Minimum direct gap of ZrHfSi2O8 (I-4m2) as a function of strain along [100] under uniaxial stress

Goal: the strain along [100] under uniaxial stress where ZrHfSi2O8 (I-4m2)'s minimum direct gap comes to 5.215 eV, within 0.007 eV. Calculations are done with PBEsol in VASP. Runs are possible only at -2.4, -1.6, -0.8 and 0 %.

The first run is at 0 %. It gives 5.166 eV. The first run sat at an end of the range. Its value was too low. So only the settings on one side are left. We try −0.8 % next and get 5.215 eV. The value lies within the tolerance, so we stop.